## In search of the right biaxial strain in the (010) plane: the density of Si5GeN8 (Pm)

At which biaxial strain in the (010) plane does the density of Si5GeN8 (Pm) reach 3.494 g/cm³, within 0.006 g/cm³? Calculations with MACE-MPA-0 in MACE 0.3.16 are used to answer this question. Calculations are available only at the following settings: 0, +0.8, +1.6 and +2.4 %.

At 0 %, the starting point, the calculation returns 3.536 g/cm³. It is well established that stretching a crystal usually lowers its density. As the current result was too high, the setting +1.6 % was the sensible next choice, and it returned 3.450 g/cm³. On a linear estimate from the last two runs, the target lies near +0.78 %. The nearest setting on offer is +0.8 %, with a result of 3.493 g/cm³. This meets the target within the tolerance, and three runs were needed in all.